Calculations with PET-OMAD-S in UPET 0.3.1 are run on 12 crystals with the rock-salt structure in turn. The aim is a linear thermal expansion coefficient at 300 K of 15.0 ×10⁻⁶/K. The tolerance is 1.0 ×10⁻⁶/K. Earlier calculations provide the starting data. The table lists the bulk modulus for each candidate.

```
candidate  bulk modulus (GPa)
HfC                     227.2
YP                       93.3
NaF                      46.0
InP                      80.2
MgSe                     63.1
InAs                     68.7
TiB                     169.4
VC                      283.6
YAs                      85.2
YBi                      58.0
NaCl                     25.2
CaSe                     47.8
```

For crystals with the rock-salt structure, earlier results show a trend. Where the bulk modulus is higher, the linear thermal expansion coefficient at 300 K is mostly smaller. The choice of candidates follows this trend.

The search starts with YAs. The result is 8.9 ×10⁻⁶/K. The result lies below the target. The search moves to a lower bulk modulus. The next candidate is NaF, with 46.0 GPa. It yields 35.1 ×10⁻⁶/K. A straight line through the last two results puts the target at a bulk modulus of about 76.1 GPa. Among the remaining candidates, InP comes nearest, at 80.2 GPa. It gives 15.5 ×10⁻⁶/K. Its result matches the target of 15.0 ×10⁻⁶/K within the tolerance. This crystal is the one sought.